Target: a volume per atom of 10.871 Å³ for ZrHf2NbO8 (P-4m2), within 0.020 Å³. To get there, the biaxial strain in the (110) plane is changed and each run is calculated in VASP 6.6.1 with PBEsol. The available settings are -1, -0.5, 0, +0.5 and +1 %, and no others can be run.

Beginning with 0 %, the value comes out at 10.740 Å³. Stretching a crystal usually gives it more volume. With the value too low, that points to +1 % as the next setting. Result: 10.902 Å³. Since the target falls between 0 % and +1 %, the next run is at +0.5 %, between them: 10.821 Å³. Neither +0.5 % nor +1 % comes within the tolerance, though 10.871 Å³ lies between their results and no setting lies between them. Nearest: +1 %, with 10.902 Å³. Drawing a straight line between the results gives about +0.81 %.